We calculate the minimum direct gap of 10 crystals that contain tin one by one with r2SCAN0 in VASP 6.6.1 until one reaches 2.5 eV within 0.2 eV. The crystal structures come from an earlier relaxation with r2SCAN. We start from the known mean atomic mass of the candidates, listed below.

\begin{tabular}{lrr}
\hline
candidate & structure & mean atomic mass (u) \\
\hline
MnSnO3 & R-3 & 44.33 \\
Rb2SnBr6 & Fm-3m & 85.45 \\
CdSnP2 & P-4m2 & 73.27 \\
Cd2Ag4GeSnS8 & Pm & 69.01 \\
SnTe & rock salt & 123.16 \\
Sc2Sn2O7 & Fd-3m & 39.94 \\
CuAgHgSnTe4 & I-4 & 125.14 \\
Rb2SnI6 & Fm-3m & 116.78 \\
Cu2HgSnSeS3 & Cm & 77.69 \\
ZrSnO4 & Pnc2 & 45.66 \\
\hline
\end{tabular}

Earlier results for crystals that contain tin show that those with a higher mean atomic mass mostly have a smaller minimum direct gap. This guides the choice of candidates. We calculate MnSnO3 first and obtain 3.7 eV. The value exceeds the target, so we move to Cd2Ag4GeSnS8, whose mean atomic mass of 69.01 u is higher. It gives 2.5 eV. With this value within the tolerance, the search has found its crystal after two runs.